# A crystal with a chosen mean nearest-neighbour distance from among crystals of space group R3m

The task is to find one of 16 crystals of space group R3m whose mean nearest-neighbour distance is 2.179 Å, within 0.030 Å. The mean nearest-neighbour distance is obtained from calculations with PBE in the unnamed plane-wave code, made for a single candidate at a time. What is known in advance is the mean atomic mass of each candidate, set out below.

| candidate | mean atomic mass (u) |
|---|---|
| YSc2AlN4 | 32.7 |
| TiTa2NbC4 | 68.8 |
| InAuSb2 | 138.8 |
| YSc3BN5 | 30.5 |
| Tl3AsS3 | 112.0 |
| TaNb2VC3 | 64.8 |
| SrNb3O6 | 46.2 |
| CdZnS2 | 60.5 |
| HgCdTe2 | 142.1 |
| CdRuSbP | 91.6 |
| HfTa2Nb2Si5 | 86.7 |
| HfSi4C5 | 35.1 |
| CuPdSiGe3 | 69.3 |
| SiGe4SnN8 | 39.2 |
| Al2In2Sb3As | 90.5 |
| Na2Li2AsBr | 35.8 |

In earlier results for crystals of space group R3m, the mean atomic mass and the mean nearest-neighbour distance have mostly risen together, so that a higher mean atomic mass points to a larger mean nearest-neighbour distance. This serves as a guide for the search.

The search starts with TiTa2NbC4, and the result is 2.214 Å. As the last result is too high, we move to CdZnS2, whose mean atomic mass is lower at 60.5 u, and obtain 2.408 Å. Contrary to the rule of thumb, CdZnS2 takes the result further from the target, which shows that the mean atomic mass is not the only factor at work. We continue the search all the same. As the last result is too high, we move to YSc2AlN4, whose mean atomic mass is lower at 32.7 u, and obtain 2.235 Å. Being too high, this points towards a lower mean atomic mass. The candidate YSc3BN5, with a mean atomic mass of 30.5 u, gives 2.193 Å. That agrees with 2.179 Å within the tolerance, so this crystal is the one we were looking for.